**Finding the biaxial strain in the (110) plane that gives Li2O (antifluorite) the wanted band gap**

This part looks for the biaxial strain in the (110) plane that gives Li2O (antifluorite) a band gap of 4.97 eV, within 0.01 eV. All runs use PBE+D3 in SIESTA. The workflow supports runs at 0, +1.2, +2.4 and +3.6 % and at no other settings.

At 0 %, the first run gives 5.04 eV. A first run at the outermost setting gave a value that was too high. The only way to go from there is toward the other end, so we tried +1.2 % next and got 4.98 eV. This meets the target of 4.97 eV within the tolerance, so no further runs are needed.